The pressure is varied for CdF2 (fluorite). The aim is a lattice parameter a of 5.351 Å, with a tolerance of 0.008 Å. VASP computes each run with PBEsol. We can run the calculation at 0, 3, 6, 9 and 12 GPa, and at no other setting.

We start at 0 GPa. The result is 5.396 Å. The value so far is too high. We know that pressure usually shortens the lattice parameters. The next setting is therefore 6 GPa. It gives 5.309 Å. A straight line through the last two runs reaches the target at about 3.1 GPa. The nearest available setting is 3 GPa. It gives 5.350 Å. This matches the target of 5.351 Å within the tolerance. The search ends after three runs.

The next table gives each run from this solution in sequence.

```
pressure (GPa)  a (Å)
0               5.396
6               5.309
3               5.350
```